Finding a crystal with a set volume per atom among crystals of space group C2/m

This search asks which of 9 crystals of space group C2/m has a volume per atom of 11.5 Å³, within 0.6 Å³. We calculate the volume per atom with SCAN in VASP, one candidate at a time.

The following table gives the known mean atomic mass for all candidates.

| candidate | mean atomic mass (u) |
|---|---|
| Ge3Te2Se | 92.01 |
| ZrTi5N6 | 34.55 |
| Sn2Pb3S5 | 101.93 |
| Sn2Pb3Se5 | 125.39 |
| Nb2Mo3 | 94.73 |
| WMoO6 | 46.97 |
| FeCo2Pt | 92.20 |
| TaWSiC | 101.22 |
| ScAl6GaN8 | 24.29 |

The search draws on a trend from earlier results: crystals of space group C2/m with a higher mean atomic mass mostly have a larger volume per atom. First, we calculate ZrTi5N6 and obtain 9.9 Å³. The result falls short of the target. We pick Ge3Te2Se, with a higher mean atomic mass of 92.01 u, and obtain 24.8 Å³. From a straight line through the last two points, the target lies at a mean atomic mass near 40.72 u. The nearest remaining crystal, WMoO6 at 46.97 u, returns 12.9 Å³. The search ends without a match. The results so far and the rule that guides the search indicate that the wanted crystal should have a mean atomic mass between 34.55 u and 46.97 u, but no untried candidate falls in that range. The closest result is that of WMoO6, at 12.9 Å³.